Which strain along [11-20] under uniaxial stress gives Ti2TaNbCo8 (R3m) a density of 9.128 g/cm³? A result within 0.007 g/cm³ counts as a hit. Runs are made with MACE-MPA-0 in MACE. Only a fixed set of settings is available. These are 0, +1.5, +3 and +4.5 %.

At +1.5 %, the first run gives 9.181 g/cm³.

So far the result is too high. Since stretching a crystal usually lowers its density, we move to +4.5 %. The result is 9.084 g/cm³.

A straight line through the last two runs reaches the target at about +3.1 %. The nearest available setting is +3 %. It gives 9.133 g/cm³.

This result matches 9.128 g/cm³ within the tolerance. So the search is complete.